### A search through crystals of space group Pmn2_1 for a specific minimum direct gap

Out of 10 crystals of space group Pmn2_1, the goal is one with a minimum direct gap of 1.66 eV, within 0.05 eV. Candidates are calculated one after another with PBE+D3(BJ) in Quantum ESPRESSO 7.5. The crystal structures were relaxed beforehand with PBEsol, not with the method used for these values.

For each candidate the mean atomic mass is already available:

| candidate | mean atomic mass (u) |
|---|---|
| CdPbSe2 | 119.39 |
| GaInAsP | 72.61 |
| AlInAsP | 61.92 |
| BaSrO4 | 48.16 |
| MgZnO2 | 30.42 |
| Al2AsP | 39.96 |
| GaInP2 | 61.62 |
| In2SbCl | 96.71 |
| RbNaLi2O2 | 25.72 |
| InBAsP | 57.88 |

For crystals of space group Pmn2_1, previous results suggest that the mean atomic mass and the minimum direct gap tend to move in opposite directions. So a candidate with a higher mean atomic mass is likely to have a smaller minimum direct gap.

I started with GaInP2, which gives 1.06 eV.

Too low. A lower mean atomic mass should help, so Al2AsP is next, with a mean atomic mass of 39.96 u, and it gives 1.65 eV.

So this crystal is the one, found after two runs.